# Adjusting biaxial strain in the (11-20) plane to set the minimum direct gap of MgHCl (P6_3/mmc)

This search determines the biaxial strain in the (11-20) plane that brings the minimum direct gap of MgHCl (P6_3/mmc) to 3.137 eV, within 0.010 eV. Calculations use vdW-DF-cx and are performed in VASP. The crystal structures were relaxed beforehand with r2SCAN. Runs are available only at the following settings: 0, +0.75, +1.5 and +2.25 %.

Run 1, at +2.25 %: 3.057 eV. First run: boundary setting, value too low. Consequently only one direction is open. The next run, with +0.75 %, returns 3.156 eV. The target is bracketed by +0.75 % and +2.25 %. Run at +1.5 %, in between: 3.106 eV. +0.75 % and +1.5 % are neighbouring settings, and the target of 3.137 eV lies between their results. Neither result is within the tolerance. The closer one is obtained with +0.75 %: 3.156 eV. Linear interpolation between the two results reaches the target at about +1.04 %.

The following table lists the runs above in the order in which they were made.

| strain (%) | minimum direct gap (eV) |
|---|---|
| 2.25 | 3.057 |
| 0.75 | 3.156 |
| 1.5 | 3.106 |